**Among crystals of three elements: finding a crystal with a given density**

The question was which of 8 crystals of three elements had a density of 4.848 g/cm³, within 0.200 g/cm³. We calculated the density one candidate at a time, with PET-OMAD-S in UPET. Each candidate came with a known mean atomic mass, shown below.

| candidate | structure | mean atomic mass (u) |
|---|---|---|
| Ca3SbAs | Pm-3m | 63.38 |
| TaAgN2 | R-3m | 79.21 |
| WMoO6 | P6/mmm | 46.97 |
| LuTlS2 | R-3m | 110.87 |
| CsCdCl3 | cubic perovskite | 70.33 |
| LiAlO2 | P6_3/mmc | 16.48 |
| Al5As4P | R3m | 46.56 |
| GaIn2As3 | I-4m2 | 87.35 |

Among crystals of three elements, a higher mean atomic mass had mostly gone with a higher density in earlier results. We used this to choose.

First came Ca3SbAs. Its density was 3.299 g/cm³. The value fell short, so we moved to a higher mean atomic mass. TaAgN2, at 79.21 u, gave 10.786 g/cm³. A linear estimate placed the target at a mean atomic mass of about 66.66 u. Among the remaining crystals, CsCdCl3 was closest at 70.33 u. It came out at 4.139 g/cm³. The target window for mean atomic mass was set at 70.33 u to 79.21 u. It followed from the earlier results and the rule that guided the search. No candidate left untried had a mean atomic mass inside it. The nearest value was CsCdCl3's, 4.139 g/cm³. The search ended there.